Goal: find the pressure at which TiSi2O6 (C222) has a density of 2.351 g/cm³, give or take 0.010 g/cm³. Method: PBE in GPAW. For this check, the available settings are 0, 3, 6 and 12 GPa, so the answer has to come from one of those.

Starting point 0 GPa, result 2.286 g/cm³. The value so far is too low. Since pressure raises the density, the next run goes to 6 GPa, which gives 2.413 g/cm³. A linear estimate gives about 3.1 GPa. The closest available setting is 3 GPa, with 2.349 g/cm³. Close enough to the target of 2.351 g/cm³. Done after three runs.